### Tuning the lattice parameter a of InSe (R3m) by pressure

For InSe (R3m), the pressure is sought at which the lattice parameter a equals 3.9448 Å to within 0.0060 Å. The runs are done with r2SCAN+D3(BJ) in VASP. The available settings are limited to 0, 1.5, 3 and 4.5 GPa.

At 0 GPa, the first result is 4.0222 Å. It is known that pressure usually shortens the lattice parameters. The value so far being too high, 1.5 GPa was chosen next and gave 3.9808 Å. A linear estimate points to roughly 2.8 GPa, so the next run is at the nearest setting, 3 GPa. It gives 3.9436 Å. This is within the tolerance. The search ends after three runs.